The question is which of 10 crystals of space group I-4m2 that contain arsenic has a formation energy of -0.28 eV/atom, within 0.01 eV/atom. The formation energy is calculated for one candidate at a time with PBE+D3(BJ) in GPAW. From earlier calculations, volume per atom is available for every candidate and is given in the table below.

| candidate | volume per atom (Å³) |
|---|---|
| Al2GaAs3 | 22.94 |
| Ga3BiAs2 | 25.89 |
| Al3SbAs2 | 24.76 |
| Al2GaAs2P | 22.05 |
| Ga3As2P | 22.29 |
| GaIn2As3 | 26.57 |
| Al3As2P | 21.94 |
| In3SbAs2 | 30.38 |
| In3As2P | 27.41 |
| Ga3SbAs2 | 24.97 |

Among crystals of space group I-4m2 that contain arsenic, volume per atom and formation energy mostly rise together according to earlier results. This trend was used to pick the next candidate.

For Al2GaAs3, taken as the first candidate, -0.38 eV/atom is obtained.

As the result is below the target, Al3SbAs2 was chosen next for its larger volume per atom (24.76 Å³). This gives -0.28 eV/atom.

With the target of -0.28 eV/atom matched within tolerance, the search ends at this crystal after two runs.